# Screening crystals that contain nitrogen by band gap

Among 10 crystals that contain nitrogen, we look for a band gap of 4.272 eV within 0.100 eV, running PBEsol calculations in PySCF for one candidate at a time. Before these calculations, r2SCAN relaxes all crystal structures. We already know the mean atomic mass of all candidates, as the following table shows.

| candidate | structure | mean atomic mass (u) |
|---|---|---|
| SrZn2N2 | P-3m1 | 49 |
| WN | WC type | 99 |
| TaWMo2N4 | Amm2 | 77 |
| AlN | wurtzite | 20 |
| NbN | zinc blende | 53 |
| NbN | wurtzite | 53 |
| TiZnN2 | P3m1 | 35 |
| AlBN2 | P3m1 | 16 |
| BaZrN2 | P4/nmm | 64 |
| TaN | wurtzite | 97 |

Among crystals that contain nitrogen, a higher mean atomic mass mostly goes with a smaller band gap, according to earlier results. The search uses this to pick candidates. First we calculate TaN and obtain 0.000 eV. Too low. We therefore turn to AlN, whose mean atomic mass is lower at 20 u, and obtain 4.263 eV. With this result the crystal matches 4.272 eV, and the search stops after two runs.